**Finding a crystal with a set Young's modulus among crystals of space group Pmm2**

Search over 12 crystals of space group Pmm2 for a Young's modulus of 216.81 GPa, to within 1.00 GPa. Calculations: MEAM in LAMMPS, one crystal at a time. From previous calculations, the volume per atom of each candidate is as follows.

```
candidate    volume per atom (Å³)
MnCo3                      11.192
MnCo2Ni                    11.254
MnFe2Co4Ni5                11.234
MnFeCoNi5                  11.268
Co7Ni                      11.038
MnFe2CoNi8                 11.253
Fe3Ni5                     11.370
MnFeCo2Ni4                 11.253
CoCu                       11.637
Mn2FeCo3Ni6                11.263
MnFeNi6                    11.306
MnCoNi6                    11.171
```

For crystals of space group Pmm2, a larger volume per atom has mostly gone with a lower Young's modulus in earlier results. This guides the choice here. For Co7Ni, taken first, the calculated Young's modulus is 231.67 GPa. Result above target. Next candidate MnCoNi6, whose volume per atom of 11.171 Å³ is larger. It gives 216.73 GPa. This crystal meets the target of 216.81 GPa. Search ended after two runs.